The maximum gap near the Fermi level is to be calculated with r2SCAN+rVV10 in the unnamed plane-wave code, one crystal at a time, until one of 13 gallium-doped crystals is found with a value of 4.660 eV, within 0.200 eV.

The table below summarises the distance to the site's neighbours for each candidate, taken from earlier calculations.

| candidate | crystal structure | defect | mean distance to neighbours (Å) |
|---|---|---|---|
| Ge3SnSe3S | Pm | Ga-doped, cell of 32 atoms | 2.463 |
| ZnAl2O4 | spinel | Ga-doped, cell of 56 atoms | 1.974 |
| Al8SbAs7 | C2 | Ga-doped, cell of 32 atoms | 2.493 |
| ZrPtSn | half-Heusler | Ga-doped, cell of 48 atoms | 2.712 |
| BiFeO3 | R3c | Ga-doped, cell of 40 atoms | 2.002 |
| In2Si2O7 | C2/m | Ga-doped, cell of 44 atoms | 1.820 |
| Mg3Zn2CdO6 | P31m | Ga-doped, cell of 36 atoms | 1.863 |
| MgPbTeSe | R3m | Ga-doped, cell of 28 atoms | 3.089 |
| Bi2SeO2 | I4/mmm | Ga-doped, cell of 25 atoms | 1.896 |
| Cu2ZnSnS4 | Pmn2_1 | Ga-doped, cell of 32 atoms | 2.292 |
| YScSi2O7 | C2 | Ga-doped, cell of 33 atoms | 1.819 |
| Mg3BN3 | P6_3/mmc | Ga-doped, cell of 56 atoms | 1.731 |
| BaSnO3 | cubic perovskite | Ga-doped, cell of 40 atoms | 2.030 |

Among gallium-doped crystals, a larger distance to the site's neighbours has mostly gone together with a smaller maximum gap near the Fermi level in earlier results. The search uses this as a guide.

We start with Ga-doped Al8SbAs7. Its maximum gap near the Fermi level comes out as 1.576 eV. Because the last result falls short of the target, Ga-doped YScSi2O7 is taken next for its smaller distance to the site's neighbours of 1.819 Å. Its result is 4.803 eV. This value satisfies the tolerance, and the search among the crystals stops with this one.